The question here is which of 11 zirconium-doped crystals that contain oxygen has a change in volume per atom of 0.614 %, within 0.100 %, where the change in volume per atom is calculated with MACE-MPA-0+D3(BJ) in MACE one candidate at a time.

From previous calculations we already know the distance to the site's neighbours of each candidate. These values are listed here.

```
candidate,crystal structure,defect,mean distance to neighbours (Å)
ScInCdO4,R3m,"Zr-doped, cell of 28 atoms",2.180
HfSn3O8,Pmmm,"Zr-doped, cell of 24 atoms",2.111
Al3InO6,R3,"Zr-doped, cell of 40 atoms",2.114
AlGaIn2O6,R3,"Zr-doped, cell of 40 atoms",2.108
NbCuO3,R-3c,"Zr-doped, cell of 40 atoms",2.121
InHO2,Pmn2_1,"Zr-doped, cell of 32 atoms",2.152
BaSnO3,cubic perovskite,"Zr-doped, cell of 40 atoms",2.104
Al2O3,R-3c,"Zr-doped, cell of 40 atoms",2.091
AlIn3O6,R3,"Zr-doped, cell of 40 atoms",2.107
LiNbO2,P6_3/mmc,"Zr-doped, cell of 32 atoms",2.200
NaNbO3,R3c,"Zr-doped, cell of 30 atoms",2.024
```

The choice is guided by a pattern seen in earlier results for zirconium-doped crystals that contain oxygen: a larger distance to the site's neighbours mostly comes with a smaller change in volume per atom.

A first calculation for Zr-doped Al3InO6 gives a change in volume per atom of 2.526 %. Because the result is too high, we choose Zr-doped LiNbO2 next, whose distance to the site's neighbours of 2.200 Å is larger. Its value is 0.671 %. That matches the target of 0.614 % closely enough, and this crystal is the one the search was after.